**Finding the strain along a shortest lattice vector under uniaxial stress at which HfSnSe2S2 (single layer) reaches the wanted band gap**

The task was to find, by calculation with HSEsol in VASP, the strain along a shortest lattice vector under uniaxial stress at which HfSnSe2S2 (single layer) has a band gap of 0.25 eV within 0.01 eV. Before these calculations, the structures had been relaxed with PBE. Keep in mind that we can run it at 0, +0.5, +1 and +1.5 %, and at no other setting.

The first run, at 0 %, gave 0.21 eV. The first run was at one end of the available settings, and its result came out too low. That leaves only the settings on one side, so the next run used +1 %, which gives 0.29 eV. A linear estimate from the last two runs gives about +0.50 %. The next run was therefore at +0.5 %, the nearest available setting, with a result of 0.25 eV. This result is close enough to 0.25 eV, so no further runs are needed. The search took three runs in total.